Below, the strain along [110] under uniaxial stress is varied for TaRu3 (Cu3Au type) until its volume per atom lies within 0.01 Å³ of 14.60 Å³. The calculations were done in VASP 6.6.1 with r2SCAN. Results can be looked up for the settings 0, +0.5, +1 and +1.5 %, but not for any intermediate setting.

Starting at 0 %, we obtain 14.57 Å³. We know that stretching a crystal usually gives it more volume. With the value too low, the next run uses +1 % and gives 14.63 Å³. A straight line through the last two runs reaches the target at about +0.50 %. The nearest setting available is +0.5 %, which gives 14.60 Å³. This is within the tolerance, so the search stops here.

The table below lists every run described above, in the order in which it was made.

```
strain (%)  volume per atom (Å³)
0                          14.57
1                          14.63
0.5                        14.60
```